The biaxial strain in the (001) plane at which the strain normal to the plane of Sc5InN6 (C2/m) reaches 0.91 % within 0.09 % is sought. It is determined by MACE-MPA-0+D3(BJ) calculations with MACE 0.3.16. Calculations can be carried out only at -1.6, -0.8, +0.8 and +1.6 %.

The first run, at -0.8 %, gives 0.46 %. It is known that a crystal that is stretched in a plane usually gets thinner across it. With the current value too low, -1.6 % was therefore chosen next, and 0.94 % was obtained. Since the target is reached within the tolerance, the search is complete.